**SiGe4 (C2/m): in-plane stress against biaxial strain in the (100) plane**

At which biaxial strain in the (100) plane does the in-plane stress of SiGe4 (C2/m) reach -2.6 GPa, within 0.2 GPa? Calculations with PBE in GPAW answer this. The available settings are -1.6, -0.8, +0.8 and +1.6 %, and no others.

The first run is at -0.8 %. It gives -1.3 GPa. At this point the value is too high. The next setting follows from a known fact: more stretching needs more tensile stress. So we take -1.6 %. This gives -2.6 GPa. The value lies within the tolerance, so we stop.